The task is to find the biaxial strain in the (0001) plane at which LuF3 (P-3m1) has a density of 6.66 g/cm³, to within 0.02 g/cm³. The calculations use PBE in VASP 6.6.1. The calculations can be set up for the following settings and no others: -1.2, 0, +1.2 and +2.4 %.

A first run at 0 % returns 6.97 g/cm³.

So far the result is too high. We know that stretching a crystal usually lowers its density. This points to +1.2 % as the next setting, which gives 6.82 g/cm³.

A straight line through the last two points hits the target at about +2.5 %. At +2.4 %, the closest available, we obtain 6.67 g/cm³.

The deviation from the target of 6.66 g/cm³ is within the tolerance, so no further runs are needed.